At what biaxial strain in the (110) plane is the band gap of GaAlAs2 (P-4m2) equal to 0.84 eV, within 0.02 eV? We answer with PBEsol runs in GPAW. Only the settings -1.2, 0, +1.2 and +2.4 % can be used for runs.

Start at 0 %: the result is 0.99 eV.

One run above the target fixes no direction, so a second is made at +2.4 %, giving 0.69 eV.

A linear estimate gives about +1.2 %. The nearest setting that can be run is +1.2 %. It gives 0.84 eV.

The result meets the target 0.84 eV within the tolerance, so no further run is needed.